Among 9 films that contain nitrogen, I'm looking for one whose ionisation energy comes to 3.334 eV, within 0.070 eV. Method: PBE in Quantum ESPRESSO 7.5, one candidate per run.

The table lists the mean nearest-neighbour distance of each candidate, known from previous calculations.

| candidate | crystal structure | film | mean nearest-neighbour distance (Å) |
|---|---|---|---|
| GaInAsN(11-20) | P3m1 | 5.6 Å | 2.17 |
| GaN(110) | zinc blende | 9.6 Å | 1.93 |
| ScN(110) | rock salt | 12.8 Å | 2.15 |
| InAlN2(11-20) | R3m | 5.0 Å | 1.91 |
| Si2N2O(010) | Cmc2_1 | 5.5 Å | 1.64 |
| MgGeN2(100) | Pna2_1 | 11.1 Å | 1.88 |
| MgSiN2(100) | Pna2_1 | 5.3 Å | 1.75 |
| ScAl2N3(10-10) | P-3m1 | 9.1 Å | 1.97 |
| Al2InP2N(010) | – | 12 Å, N at the surface | 2.23 |

For films that contain nitrogen, previous results show the ionisation energy is mostly lower where the mean nearest-neighbour distance is larger. We use this to pick the next candidate.

First candidate: MgSiN2(100). Its ionisation energy comes out at 4.832 eV.

The result is above the target, so the next candidate should have a larger mean nearest-neighbour distance. ScN(110) has 2.15 Å and comes out at 3.338 eV.

With 3.338 eV, ScN(110) meets the target. The search took two runs in all.